At which biaxial strain in the (110) plane does the volume per atom of Ge3Sn (P-4m2) reach 25.96 Å³, within 0.04 Å³? Calculations with PBEsol in VASP can answer this. Runs were possible at a fixed set of settings only. These were -1, 0, +1 and +2 %.

At 0 %, the calculation gives 25.65 Å³. The current value is too low. Here the physics helps, since stretching a crystal usually gives it more volume. The next setting is therefore +1 %. It gives 25.94 Å³. The target is reached, and the search ends after two runs.